Aim: find the share of Zn replaced by Cu at which the density of states near the Fermi level of ZnO (rock salt) reaches 0.23 states/eV per atom, within 0.02 states/eV per atom. Calculations with LDA+U in GPAW 26.7.0 answer this. The structures used here come from a relaxation with PBEsol. That step came first. The available settings are 25, 50, 75 and 100 %. No other setting can be run.

The search starts at 100 %. The result is 0.67 states/eV per atom. The value from the first run is too high. That run used an extreme setting, so only one direction is left. We take 75 % next. The result is 0.52 states/eV per atom.

A straight line through the last two runs reaches the target at about 27 %. The nearest available setting is 25 %. It gives 0.22 states/eV per atom. This lies within the tolerance. The search is complete after three runs.